The task is to find, among 8 lead vacancies in crystals that contain sulfur, one whose defect formation energy is 1.54 eV to within 0.05 eV. Each candidate is calculated in turn with PBE in VASP 6.6.1. From earlier calculations we already know the maximum shift of a host atom of every candidate. These values are collected in the following table.

```
candidate   crystal structure                                                                  defect  max. shift of a host atom (Å)
MgPb2SeS2                Immm                                            Pb vacancy, cell of 29 atoms                          0.198
SnPb2SeS2                P3m1                     Pb vacancy (next to 3 S and 3 Se), cell of 23 atoms                          0.349
Sn2Pb3SeS4                 Cm                              Pb vacancy (site 2 of 3), cell of 29 atoms                          0.293
SnPb4Se3S2               R-3m                              Pb vacancy (site 2 of 2), cell of 29 atoms                          0.262
PbS                    I4/mmm  Pb vacancy, +2.25% biaxial strain in the (001) plane, cell of 31 atoms                          0.142
TiPbSO2                  P4mm                                            Pb vacancy, cell of 29 atoms                          0.188
CdPb5TeS5                  Cm                              Pb vacancy (site 3 of 5), cell of 23 atoms                          0.203
Pb3TeSeS                 P3m1                     Pb vacancy (next to 3 S and 3 Se), cell of 23 atoms                          0.292
```

Among lead vacancies in crystals that contain sulfur, a larger maximum shift of a host atom mostly goes with a lower defect formation energy, according to earlier results. This helps us choose the next candidate.

1. Starting with the Pb vacancy in PbS, we find a defect formation energy of 2.63 eV.
2. We are above the target, so we move to the Pb vacancy in SnPb4Se3S2, with a larger maximum shift of a host atom of 0.262 Å. Its result is 1.80 eV.
3. From a straight line through the last two results we estimate a maximum shift of a host atom of 0.300 Å. The nearest candidate left is the Pb vacancy in Sn2Pb3SeS4, with 0.293 Å, giving 1.57 eV.

The result fits the target of 1.54 eV, so this is the crystal we wanted. In all, the search took three runs.